The question is which biaxial strain in the (110) plane gives TiO2 (P4_2/mnm) an electronic permittivity of 7.964, within 0.010. It is answered by calculations with LDA, carried out in VASP. Calculations are available only at the following settings: -3, -1.5, 0, +1.5 and +3 %.

Starting at 0 %, the result is 8.029. This is too high, and one run does not show which way to move, so a second run is made at +3 %. It gives 8.261. A straight line through the last two runs reaches the target at about -0.8 %. The nearest available setting is -1.5 %, which gives 7.961. The result agrees with the target of 7.964 within the tolerance, so the search stops here.